The question is at which pressure the lattice parameter c of Ti3SbO2 (P-3m1) reaches 9.26 Å, within 0.01 Å. Calculations with r2SCAN in VASP answer it. Runs are possible only at the following settings: 0, 3, 6, 9 and 12 GPa.

The first run is made at 6 GPa. It gives 9.30 Å. The last result was too high. It follows from physics that pressure usually shortens the lattice parameters. The search accordingly proceeds to 9 GPa. The run gives 9.26 Å. The target of 9.26 Å is met within the tolerance. The search stops here.